**Crystals of three elements screened for a given mean nearest-neighbour distance**

Among 8 crystals of three elements, we looked for a crystal with a mean nearest-neighbour distance of 2.55 Å, within 0.03 Å. Each candidate was calculated separately with PBEsol in the unnamed plane-wave code. The mean atomic mass of each candidate was already known and is listed below.

```
candidate  structure  mean atomic mass (u)
Ag2AuBr3       P-3m1                   109
LiInSe2        I-42d                    70
RuMo3N4        P-6m2                    56
Ru3OsSb8        C2/m                   122
CaCuN       P6_3/mmc                    39
ZnSe2O5         Pbcn                    38
Pb2TeS        P4/mmm                   144
CaSn3Se4       Pm-3m                    89
```

Earlier results for crystals of three elements showed that those with a higher mean atomic mass mostly had a larger mean nearest-neighbour distance, and this guided the choice of candidates.

We started with CaCuN, which gave 2.27 Å. The result was below the target, and we moved to a higher mean atomic mass with RuMo3N4 (56 u), which gave 2.10 Å. Against expectation from the rule of thumb, the value for RuMo3N4 moved away from the target, so other factors besides mean atomic mass played a part. The search was continued. Because the last result was too low, CaSn3Se4, with a higher mean atomic mass of 89 u, was calculated next and gave 2.97 Å. From the last two results, a linear estimate pointed to a mean atomic mass of about 73 u. Among the remaining candidates, LiInSe2 was closest, with 70 u, and its result was 2.54 Å. This time the target was met: LiInSe2 gave 2.54 Å, after four runs in total.